To locate the biaxial strain in the (100) plane giving a strain normal to the plane of 0.764 % (within 0.200 %) for Co5Ru (Amm2), a series of SevenNet-l3i5 calculations was run in SevenNet 0.13.0. The grid of settings comprised -3, -1.5, +1.5 and +3 % only.

The search began at −3 %, where the value was 1.462 %. The run so far had given a value that was too high. The next setting, +1.5 %, was taken on the side indicated because a crystal that is stretched in a plane usually gets thinner across it. It yielded −0.811 %. From the last two points, a linear estimate put the target at roughly −1.6 %. The closest setting, −1.5 %, was used next and gave 0.753 %. With this result inside the tolerance, the search ended.